**Matching a required volume per atom within crystals of four elements**

Among 12 crystals of four elements, the aim is to find one whose volume per atom equals 24.55 Å³ to within 0.50 Å³. Candidates are calculated one after another with PBE in VASP 6.6.1. Each candidate's mean atomic mass is known in advance and appears in the following table.

```
candidate,mean atomic mass (u)
CaWPb2O6 (I4/m),73.43
AlGa2Cu3O6 (C2/m),37.76
TiSnAs2Te2 (Imm2),95.27
TiMnCd2O6 (P4/mmm),42.36
Sm4ScCo5Ge5 (R3m),86.95
Zr2CoGe3Sn (Cmcm),82.57
NaYC2O6 (C2),23.19
MgCuSeS (P3m1),49.72
Ba3ZrSn2O9 (P-3m1),58.98
Ta2NbWO8 (C2/m),63.89
Ti5NbC3N3 (P3m1),34.19
Ca4NbBiS8 (C2/m),51.33
```

For crystals of four elements, earlier results indicate that the mean atomic mass and the volume per atom mostly rise together: a higher mean atomic mass tends to accompany a larger volume per atom. The choice of candidates follows this.

1. The first candidate is NaYC2O6, with a volume per atom of 12.48 Å³.
2. Too low a value calls for a higher mean atomic mass, so CaWPb2O6 (73.43 u) follows. It gives 14.51 Å³.
3. The result lies below the target. The search therefore moves to TiSnAs2Te2, whose mean atomic mass is higher at 95.27 u, and obtains 24.22 Å³.

With this result the search for a crystal matching 24.55 Å³ is complete.